Picking a crystal by band gap from among crystals that contain zirconium

Let's find a crystal among 14 crystals that contain zirconium whose band gap is 0.9 eV, within 0.2 eV. We run GPAW with MS2 on one candidate at a time. One thing to keep in mind is that the structures were relaxed with r2SCAN before these calculations were done.

We don't have to calculate the mean atomic mass. It is already known for all candidates:

```json
[
  {"candidate": "Zr2Al2O7 (C2/m)", "mean atomic mass (u)": 31.7},
  {"candidate": "ZrSiC2 (P6_3mc)", "mean atomic mass (u)": 35.8},
  {"candidate": "ZrW3Si8 (Amm2)", "mean atomic mass (u)": 72.3},
  {"candidate": "ZrTiVSi3 (Amm2)", "mean atomic mass (u)": 45.7},
  {"candidate": "Zr3Mo3C2N4 (P3m1)", "mean atomic mass (u)": 53.5},
  {"candidate": "ZrTiSn2S8 (C2/m)", "mean atomic mass (u)": 52.7},
  {"candidate": "ZrSi2GeO8 (C2)", "mean atomic mass (u)": 29.0},
  {"candidate": "ZrGeO4 (I-4m2)", "mean atomic mass (u)": 38.0},
  {"candidate": "Sr2ZrPbO6 (Fm-3m)", "mean atomic mass (u)": 57.0},
  {"candidate": "ZrHfC2 (R-3m)", "mean atomic mass (u)": 73.4},
  {"candidate": "ZrWSn2Se4S4 (C2/m)", "mean atomic mass (u)": 79.7},
  {"candidate": "ZrTi3Si8 (Amm2)", "mean atomic mass (u)": 38.3},
  {"candidate": "SrCaZrHfO6 (F-43m)", "mean atomic mass (u)": 49.3},
  {"candidate": "Cs2ZrZn3F12 (R-3m)", "mean atomic mass (u)": 43.4}
]
```

Among crystals that contain zirconium, earlier results show that a higher mean atomic mass mostly comes with a smaller band gap. This guides which candidate we try next.

Our first choice is ZrTi3Si8, and we get 0.0 eV. This is below the target. The next crystal is Zr2Al2O7, whose mean atomic mass of 31.7 u is lower. It gives 3.9 eV. Linearly, the last two results point to a mean atomic mass near 36.8 u. The closest candidate still open is ZrSiC2 at 35.8 u, which gives 1.0 eV. So this crystal is the one we wanted, and we are done.